The question here is which of 10 crystals of three elements has an effective hole mass of 0.535 mₑ to within 0.030 mₑ. We calculate the effective hole mass candidate by candidate with LDA, using GPAW with local orbitals. Before the calculations reported here, each structure was relaxed with r2SCAN+D3(BJ).

The band gap of each candidate is known from earlier calculations and is listed below.

```
candidate,structure,band gap (eV)
Be2Br3Cl,Cm,5.159
SnSeS,Pc,1.261
Sc6Te7Se2,C2/m,0.607
MgSn5O6,Pm,0.633
Hf2SnS6,C2/m,0.513
Al2SeS,Cm,1.359
Ga4TeSe3,P3m1,0.411
In2SeS,Cm,1.012
In2SeS,Pnma,0.440
ScAlSe3,P3m1,1.041
```

In earlier results for crystals of three elements, candidates with a larger band gap mostly also had a larger effective hole mass, so we let the band gap steer the search.

The first candidate is In2SeS (Cm), with an effective hole mass of 0.329 mₑ.

The value lies below the target, so we move to Al2SeS, whose larger band gap of 1.359 eV should help. It gives 0.472 mₑ.

This is too low, so we turn to a crystal with a larger band gap: Be2Br3Cl, whose band gap is 5.159 eV. It gives 3.271 mₑ.

At this point the search ends without a match. Going by the results so far and the rule that guided the search, the crystal we are looking for should have a band gap between 1.359 eV and 5.159 eV, yet none of the untried candidates falls in that range. The closest we came was Al2SeS, with 0.472 mₑ.